## SiO2 (P6_322): finding the biaxial strain in the (0001) plane that gives the wanted minimum direct gap

To find the biaxial strain in the (0001) plane at which the minimum direct gap of SiO2 (P6_322) comes to 5.549 eV (within 0.006 eV), I ran PBEsol calculations in Quantum ESPRESSO. The available runs are at -1.2, 0, +1.2 and +2.4 %, and computing at any other setting was not possible.

Starting at 0 %, the result is 5.577 eV. That is too high, and one run doesn't show which way to go, so the second run is at −1.2 %. It gives 5.631 eV. Since the result got worse, the next try is on the opposite side, at +2.4 %, with 5.519 eV. Based on a straight line through the previous two runs, about +1.4 % should do it. Running at +1.2 %, the nearest option, gives 5.552 eV. So +1.2 % does it, giving 5.552 eV, within range of 5.549 eV, after four runs.